Dependence of the distance to the site's neighbours of Pt3Ge2 (Cmcm) on the share of Ge replaced by Bi

The aim is to find the share of Ge replaced by Bi at which the distance to the site's neighbours of Pt3Ge2 (Cmcm) reaches 2.5476 Å, within 0.0100 Å. Calculations with PBEsol in GPAW are used to answer this. Calculations are available only at the settings 0, 8.33, 12.5 and 25 %.

Starting at 25 %, the calculation produces 2.7649 Å. First run: extreme setting, value too high. Only the settings on one side remain, so 8.33 % comes next. Result: 2.7276 Å. The last step went in the right direction but not far enough, so the next run is made further on, at 0 %. It gives 2.5473 Å. This is close enough to the target of 2.5476 Å, and the search stops.